This entry finds the pressure at which the volume per atom of K2LuAgCl6 (Fm-3m) reaches 29.383 Å³, within 0.200 Å³. Calculations with PBE in the unnamed plane-wave code supply each value. Runs are possible at 0, 1, 2 and 4 GPa only.

The first run, at 0 GPa, gives 29.896 Å³. The current value is too high. It is known that pressure lowers the volume per atom. This points the search to 2 GPa, and the run there gives 27.981 Å³. A linear estimate from the last two runs puts the target near 0.5 GPa. The run at 1 GPa, the closest setting available, gives 28.840 Å³. No available setting meets the target of 29.383 Å³. It lies between the results for the neighbouring settings 0 GPa and 1 GPa, neither of which comes close enough. The nearer one, 0 GPa, gives 29.896 Å³, and linear interpolation places the target near 0.5 GPa.

The runs above are summarized in the next table, in the order in which they took place.

```
pressure (GPa)  volume per atom (Å³)
0                             29.896
2                             27.981
1                             28.840
```